Finding the strain along [001] under uniaxial stress that gives KAuO2 (Cmcm) the wanted uniaxial stress

For KAuO2 (Cmcm), I look for the strain along [001] under uniaxial stress that brings the uniaxial stress to 1.3 GPa, with a tolerance of 0.3 GPa. Each run is a MACE-MPA-0 calculation in MACE. For this question, I am limited to -2, -1, +1 and +2 %.

A run at -1 % comes first, and it yields -1.3 GPa. My result is too low at this point. Since more stretching needs more tensile stress, the next setting should be +2 %. It gives 2.7 GPa. If I draw a straight line through the last two results, it meets the target near +0.9 %. I run the closest available setting, +1 %, and obtain 1.3 GPa. With this I have reached 1.3 GPa within the tolerance, after three runs in all.